Determination of the pressure that gives SiO2 (I-42d) a specified volume per atom

The search concerns SiO2 (I-42d) and asks which pressure brings its volume per atom to 11.690 Å³, within 0.200 Å³. The answer is obtained from PBEsol calculations in Quantum ESPRESSO. Calculations are available only at 0, 2, 4 and 8 GPa.

At 0 GPa, the starting point, the calculation gives 15.158 Å³. The value obtained so far is too high. Since pressure lowers the volume per atom, the next setting is 2 GPa, which gives 13.929 Å³. The last two results, joined by a straight line, point to about 5.6 GPa. The nearest available setting is used, at 4 GPa, and gives 12.998 Å³. A linear estimate from the last two runs places the target at about 6.8 GPa. The run is made at 8 GPa, the nearest available setting, and gives 11.659 Å³. This lies within the tolerance, and no further runs are required.

The following table gives all runs in the order in which they were made.

```
pressure (GPa),volume per atom (Å³)
0,15.158
2,13.929
4,12.998
8,11.659
```